At what pressure does the volume per atom of HgTe (rock salt) reach 28.9 Å³, within 0.1 Å³? Calculations with MACE-MPA-0 in MACE are used to answer this. Calculations are available only at 0, 1, 2, 3 and 4 GPa.

We start at 0 GPa, which gives 29.5 Å³. It is known that pressure lowers the volume per atom. With the value so far too high, the search moves to 1 GPa, which yields 28.8 Å³. With this result inside the tolerance, the search is complete after two runs.